Finding the strain along [100] under uniaxial stress that gives Ga4As3P (Amm2) a chosen minimum direct gap

Which strain along [100] under uniaxial stress gives Ga4As3P (Amm2) a minimum direct gap of 0.241 eV, within 0.010 eV? We answer this with PBE calculations in Quantum ESPRESSO. The answer has to come from a fixed set of settings, because runs are possible only at 0, +1.2, +2.4 and +3.6 %.

The first run, at 0 %, gives 0.441 eV. Our first choice is the setting at one end of the range, and the result is too high. Only one side is left to search. We continue with +1.2 %, which gives 0.370 eV. A linear estimate from the last two runs points to about +3.4 %. We run at +3.6 %, the closest setting we have, and get 0.244 eV. This is within the tolerance, so the search stops here.